Tuning the maximum zone-centre phonon frequency without LO shift of SiS2 (P3_221) through the pressure

To find the pressure at which SiS2 (P3_221) attains a maximum zone-centre phonon frequency without LO shift of 558.3 cm⁻¹, within 1.0 cm⁻¹, we performed a series of PET-OMAD-S calculations with UPET 0.3.1. Since runs are possible only at 0, 1.5, 3 and 4.5 GPa, the answer is restricted to these values.

The search started from 3 GPa, which gives a value of 553.5 cm⁻¹. This value is too low, and since a single run does not show in which direction to proceed, a second calculation was performed at 0 GPa, giving 536.5 cm⁻¹. Drawing a straight line through the last two points suggests that the target is reached at roughly 3.8 GPa. At the nearest available setting, 4.5 GPa, the calculation yields 558.3 cm⁻¹. The result is thus within the tolerance, and the search concluded after three runs in total.

The table below lists all of the runs described above in the order in which they were performed.

| pressure (GPa) | max. phonon at Γ, no LO shift (cm⁻¹) |
|---|---|
| 3 | 553.5 |
| 0 | 536.5 |
| 4.5 | 558.3 |